Which of 13 crystals that contain platinum has a minimum direct gap of 2.595 eV, within 0.090 eV? The minimum direct gap was calculated with HSE06 in VASP, one candidate at a time. The crystal structures were relaxed beforehand with PBEsol, a different method from the one used for the values here. We already know the mean atomic mass for all candidates, as shown below.

```
candidate      structure  mean atomic mass (u)
ZrPtSn      half-Heusler                   135
K2PtC2             P-3m1                    59
Sr2NiPtO6          P-3m1                    53
Li2PtH4           I4/mmm                    30
PtO             P4_2/mmc                   106
Ba2PtH6             Cmce                    53
Ti2Pt2SiGe         P-4m2                    98
Ca2NiPtO6          P-3m1                    43
YPtSb       half-Heusler                   135
PdPtI4                Pc                   135
TiPtSi      half-Heusler                    90
Cs2PtCl6           Fm-3m                    75
Na2PtH4           I4/mmm                    35
```

Earlier data on crystals that contain platinum point the way here. Those with a higher mean atomic mass mostly show a smaller minimum direct gap.

The search begins with YPtSb, which gives 1.019 eV. The result lies below the target. We therefore moved to a lower mean atomic mass and tried K2PtC2 (59 u), which gives 1.580 eV. Too low, so we looked for a lower mean atomic mass. The choice is Li2PtH4, whose mean atomic mass is 30 u, and the result is 3.283 eV. A straight line through the last two results puts the target at a mean atomic mass of about 42 u. Of the crystals left, Ca2NiPtO6 comes nearest (43 u), and it gives 2.603 eV. This crystal is the one we were looking for, so the search stops here.